Which of 13 crystals that contain scandium has a formation energy of -2.92 eV/atom, within 0.09 eV/atom? To answer this, the formation energy is calculated with PBE in VASP for one candidate after another. The table below lists the mean nearest-neighbour distance of every candidate, taken from earlier calculations.

```
candidate     structure  mean nearest-neighbour distance (Å)
ScNb2AlO8            Cm                               1.9080
ScGa3        Cu3Au type                               2.9158
YSc4AlN6           C2/m                               2.2182
Y2Sc2InN5        I4/mmm                               2.2847
LuScN2           P4/mmm                               2.3194
Sc4FeCo3Rh4        P2/m                               2.5892
Sc2CdO4          spinel                               2.1493
Y2ScInN4           R-3m                               2.3650
YSc3Al4N8          R-3m                               2.1368
ScAlGa2N4          Cmm2                               2.0671
YSc3In2N6            Cm                               2.2618
ScSn2          I4_1/amd                               3.0280
Sc2AlInN4         I-4m2                               2.1452
```

The selection is guided by a trend seen in earlier results for crystals that contain scandium: a larger mean nearest-neighbour distance mostly comes with a higher formation energy.

We start with Sc4FeCo3Rh4, which gives -0.54 eV/atom.

The result is above the target. We therefore move to a crystal with a smaller mean nearest-neighbour distance, namely ScNb2AlO8 (1.9080 Å), which gives -2.97 eV/atom.

The result lies within the tolerance, which makes this the crystal the search set out to find.